This section looks for the pressure that gives BN (zinc blende) a Debye temperature of 1789 K, within 2 K. All runs use PET-OMAD-S in UPET 0.3.1. Calculations are available only at 0, 5, 10 and 20 GPa.

Run 1 is at 0 GPa and gives 1775 K. The first run used an extreme setting. Its value was too low. Only settings on one side remain. The next run uses 5 GPa. It gives 1789 K. The result matches the target of 1789 K within the tolerance. No further run is needed.